The goal is a band gap of 0.68 eV for MnCdTeSe (R3m), give or take 0.01 eV. The question is what strain along [0001] under uniaxial stress gets there. We use SCAN calculations in VASP to find out. The atom positions and cell shapes come from an earlier relaxation with PBEsol. Runs were possible at a fixed set of settings only. These were -1, 0, +1 and +2 %.

We start at 0 %. The result is 0.74 eV. That is too high. One run does not show which way to go, so we try +1 %. It gives 0.71 eV. Fitting a straight line to the last two runs gives about +2.0 %. So the next run is at +2 %. It gives 0.67 eV. That is within the tolerance, and the search ends.